Finding the thickness of a hydrogen-capped film with (010) faces at which Si3Sn (Fmm2) has a given band gap

We want the band gap of Si3Sn (Fmm2) to be 1.14 eV, within 0.03 eV. The question is which thickness of a hydrogen-capped film with (010) faces gives this. Calculations with PBE in CP2K answer it. The atomic positions and cells had already been relaxed with PBEsol. The runs can be done at 4.8, 9.6, 14.4 and 19.2 Å. No other settings are possible.

The first setting is 9.6 Å. The value there is 0.82 eV. The value falls short of the target. A second point is needed to see the trend. At 4.8 Å we get 1.13 eV. That is within the tolerance, and no further run is needed.